**Matching a wanted bulk modulus within crystals of the Cu3Au type**

r2SCAN+rVV10 calculations in the unnamed plane-wave code, one candidate at a time, are used to find which of 11 crystals of the Cu3Au type has a bulk modulus of 350 GPa to within 10 GPa. Earlier calculations give the mean nearest-neighbour distance of each candidate:

| candidate | mean nearest-neighbour distance (Å) |
|---|---|
| Au3Pd | 2.8607 |
| TaIr3 | 2.7488 |
| LuMg3 | 3.2392 |
| AuPd3 | 2.7873 |
| Mg3Cd | 3.1135 |
| Ag3Au | 2.8836 |
| NbIr3 | 2.7498 |
| Co3W | 2.5136 |
| FeIr3 | 2.6861 |
| FeCo3 | 2.4922 |
| TmMg3 | 3.3064 |

The choice of candidates follows a trend seen earlier for crystals of the Cu3Au type. Those with a larger mean nearest-neighbour distance mostly have a lower bulk modulus.

1. The first candidate is TaIr3. Its bulk modulus comes out as 361 GPa.
2. The result is too high. Moving to a larger mean nearest-neighbour distance, AuPd3 at 2.7873 Å gives 189 GPa.
3. Too low. NbIr3, whose mean nearest-neighbour distance is 2.7498 Å, is smaller in mean nearest-neighbour distance and gives 348 GPa.

This crystal matches the target within the tolerance, which ends the search after three runs.